We calculate the volume per atom of Fe3SO6 (R3) with PBEsol in GPAW at several values of the pressure, and stop when it reaches 9.6 Å³ within 0.1 Å³. We restrict the search to 0, 5, 10 and 15 GPa, since the setup allows runs at these settings only.

We begin with a run at 0 GPa, which gives 11.7 Å³. The result so far is too high. Since pressure lowers the volume per atom, the search moves to 10 GPa, which gives 10.1 Å³. By a linear estimate, the target lies at about 13.1 GPa. The run at 15 GPa, the nearest available setting, gives 9.6 Å³. This is within the tolerance, so the search ends.

The following table collects every run from the steps above in the order we carried them out.

```
pressure (GPa)  volume per atom (Å³)
0                               11.7
10                              10.1
15                               9.6
```